## Strain normal to the plane of CoNiPd (P3m1) as a function of biaxial strain in the (11-20) plane

The question is what biaxial strain in the (11-20) plane brings the strain normal to the plane of CoNiPd (P3m1) to −1.8 %, give or take 0.2 %. It is settled by PBEsol calculations in VASP. The available settings are -3, -1.5, +1.5 and +3 %, and no others.

The first run, at −1.5 %, gives 1.3 %. The value so far is too high. Since a crystal that is stretched in a plane usually gets thinner across it, the next setting is +1.5 %, on the side this points to. It gives −1.0 %.

The last two runs, joined by a straight line, point to about +2.5 %. The run is made at +3 %, the nearest setting, and gives −1.9 %. That is within the tolerance, so the search ends here.